## Locating the biaxial strain in its plane at which ScGeBiTe4 (single layer) attains a prescribed effective hole mass

The question here is at which biaxial strain in its plane the effective hole mass of ScGeBiTe4 (single layer) reaches 0.512 mₑ, within 0.006 mₑ, and calculations with LDA in GPAW with local orbitals are used to answer it. The crystal structures used here had been relaxed beforehand with HSE06. Only the settings 0, +0.5, +1 and +1.5 % are open to calculation, which means that the value in question has to be located within this fixed set.

We begin at 0 %, where the calculation gives 0.462 mₑ.

Since the first run used a boundary setting and fell short of the target, there was no choice about the direction in which to proceed. The following run, with +0.5 %, gave 0.511 mₑ.

That is close enough to 0.512 mₑ, so no further run is needed.